The task is to find the volume per atom at which the pressure of Bi (bcc) reaches 4.9 GPa, within 0.8 GPa. Calculations with PBEsol+D3(BJ) in the unnamed plane-wave code answer it. Only 25.065, 26.204, 27.344, 30.762 and 31.901 Å³ can be used. Other settings are not available for runs.

The opening run uses 27.344 Å³. It yields 3.2 GPa. So far the result is too low. Since a smaller volume means a higher pressure, the search moves to 26.204 Å³. That run gives 7.0 GPa. 26.204 Å³ and 27.344 Å³ are neighbouring settings. The target of 4.9 GPa lies between their results. Neither result is within the tolerance. The closest is 27.344 Å³, at 3.2 GPa. A straight line between the two results reaches the target at about 26.8 Å³.